The aim of this search is to find which of 9 crystals of space group R3m has a maximum zone-centre phonon frequency without LO shift of 834.2 cm⁻¹, within 10.0 cm⁻¹. The maximum zone-centre phonon frequency without LO shift is calculated with r2SCAN in the unnamed plane-wave code for one candidate at a time. The volume per atom of each candidate, known from earlier calculations, is listed in the table below.

```
candidate    volume per atom (Å³)
Al2GaIn2As5                25.023
Ga5SbAs3P                  23.402
HgSnCO                     16.657
Al2Ga3N5                   10.994
Al2GaIn2P5                 22.485
Ga4In3As7                  25.196
ZnCd4Te3Se2                31.262
AlGa3InAs5                 23.897
Al2GaIn2Sb5                31.574
```

Earlier results for crystals of space group R3m indicate that a larger volume per atom mostly goes together with a lower maximum zone-centre phonon frequency without LO shift. The choice of candidates was based on this. Starting with HgSnCO, the calculated maximum zone-centre phonon frequency without LO shift is 599.7 cm⁻¹. The value falls short of the target, and the search therefore moves to a smaller volume per atom. For Al2Ga3N5, with a volume per atom of 10.994 Å³, the result is 831.4 cm⁻¹. This value meets the target within the tolerance, so this crystal is the one being looked for.